Which biaxial strain in the (001) plane gives the wanted in-plane stress for EuNi2As2 (I4/mmm)

Target: an in-plane stress of −1.456 GPa for EuNi2As2 (I4/mmm), within 0.100 GPa. The setting to vary is the biaxial strain in the (001) plane. All runs use SevenNet-l3i5 in SevenNet. The search is limited to -1.6, -0.8, +0.8 and +1.6 %. Runs cannot be made at any other setting.

The search starts at +1.6 %. The result is 1.567 GPa. The value so far is too high. It is known that more stretching needs more tensile stress. The next setting is therefore −0.8 %. It gives −0.725 GPa. The last two runs suggest, on a straight line, a setting of about −1.57 %. The nearest available one is −1.6 %. At −1.6 %, the value is −1.395 GPa. The target is met. The search ends here, after three runs.